Which of 13 crystals of space group I-4 has an elastic constant C11 of 103 GPa, within 4 GPa? The elastic constant C11 is calculated with PET-OMAD-S in UPET 0.3.1, one candidate at a time.

Listed below is the volume per atom for each candidate, taken from earlier calculations.

```
candidate,volume per atom (Å³)
AlInHgSe4,27.080
CaMgW2O8,11.812
CdCu2SiSe4,22.001
Zn2SiSnBi4,31.994
ZnHgSiS4,21.067
CaGa2Se4,25.438
AlIn4P5,24.286
NaLiAsPN4,11.027
GaIn2BAs4,22.354
AlGaHgTe4,31.485
ZrZnCu2Se4,22.476
In2HgTe4,34.331
ZnCuAgGeS4,19.480
```

Earlier results for crystals of space group I-4 show that those with a larger volume per atom mostly have a lower elastic constant C11. This guides the choice.

With In2HgTe4 as the starting point, the result is 32 GPa.

With the value too low, AlIn4P5 is tried next for its smaller volume per atom of 24.286 Å³. Result: 103 GPa.

This crystal is the one sought, matching 103 GPa. The search ends after two runs.